The question is which of these 15 crystals that contain boron has a band gap of 10.46 eV, within 0.20 eV. The band gap is calculated with GLLB-SC in GPAW, one candidate at a time. All geometries come from an earlier relaxation with PBEsol.

For each candidate the mean atomic mass is already available, as listed here.

| candidate | mean atomic mass (u) |
|---|---|
| GaBSbP (P3m1) | 58 |
| AlB2N3 (I-4m2) | 15 |
| BSb (zinc blende) | 66 |
| AlGaB2N4 (P3m1) | 22 |
| Al2BP3 (Imm2) | 26 |
| In3BP4 (P-43m) | 60 |
| B6P (R-3m) | 14 |
| LiBC (P6_3/mmc) | 10 |
| GeB12C2 (Cm) | 15 |
| BP (zinc blende) | 21 |
| B3BiSbAs (P3m1) | 73 |
| NaBH4 (P4_2/nmc) | 6 |
| B8Sb4AsP3 (I-4m2) | 46 |
| GaBP2 (P3m1) | 36 |
| AlBP2 (P3m1) | 25 |

For crystals that contain boron, earlier results link a higher mean atomic mass to a smaller band gap in most cases. This is used to pick the next candidate.

The search begins with B3BiSbAs, which gives 0.62 eV. To bring the value up, the next candidate has a lower mean atomic mass: NaBH4 (6 u). The result is 10.34 eV. NaBH4 meets the target of 10.46 eV with 10.34 eV, after two runs.